For VZn4N4 (P-43m), the aim is to find the pressure at which the volume per atom comes to 11.333 Å³, within 0.030 Å³, using PBEsol calculations in VASP 6.6.1. Within this work, runs are possible at 0, 2.5, 5 and 10 GPa and at no other settings.

A first run is made at 0 GPa and gives 11.496 Å³.

It is known that pressure lowers the volume per atom. With the present value too high, the next run therefore uses 5 GPa, which yields 11.182 Å³.

According to a linear estimate from the last two runs, the target lies near 2.6 GPa. The closest available setting, 2.5 GPa, gives 11.333 Å³.

This is within the tolerance, so the search ends here.